Using SIESTA with vdW-DF-C09, we searched for the strain along [010] under uniaxial stress that brought the Fermi velocity of FeNiB2 (Amm2) to 2.93 ×10⁵ m/s, within a tolerance of 0.01 ×10⁵ m/s. All calculations used structures previously relaxed with PBEsol. Only the settings -2, -1, 0, +1 and +2 % were available for the calculations.

At +1 %, the initial run resulted in 2.95 ×10⁵ m/s. The result exceeded the target. Since one run could not indicate the direction, a further run followed at 0 %, which gave 2.90 ×10⁵ m/s. The search ended without a match. The neighbouring settings 0 % and +1 % bracketed the target of 2.93 ×10⁵ m/s, yet both results were outside the tolerance. +1 % came closest, at 2.95 ×10⁵ m/s, and a straight line between the two results reached the target at roughly +0.6 %.